At what share of Ge replaced by Si does the mean nearest-neighbour distance of Cu2Ge (P4/nmm) come to 2.4204 Å, within 0.0030 Å? This is settled by calculations with r2SCAN in GPAW. Runs could be performed at 0, 25, 50, 75 and 100 % and at no other settings.

Starting at 75 %, the result is 2.3936 Å. With the value too low and only one run so far, a second run at 25 % is needed. It yields 2.4255 Å. The results at 25 % and 75 % bracket the target. A run at 50 %, between the two, gives 2.4110 Å. The search ends without a match. The settings 25 % and 50 % are neighbours whose results bracket the target of 2.4204 Å, though both miss the tolerance. The closest result is that of 25 %, at 2.4255 Å, and a linear estimate puts the target at about 34 %.